Finding the biaxial strain in its plane that gives GeSn2Se6 (single layer) the right ionisation energy

At what biaxial strain in its plane does GeSn2Se6 (single layer) arrive at an ionisation energy of 5.639 eV, give or take 0.010 eV? The search below answers this with PBEsol+D3(BJ) calculations in VASP 6.6.1. Because runs can only be performed at -1, -0.5, 0, +0.5 and +1 %, the question comes down to choosing among these settings.

A first calculation at +0.5 % yields 5.753 eV.

That is too high, but a single run does not reveal which way to go, so a second run follows at -0.5 %. It gives 5.644 eV. This is within the tolerance of the target value, so no further runs are needed.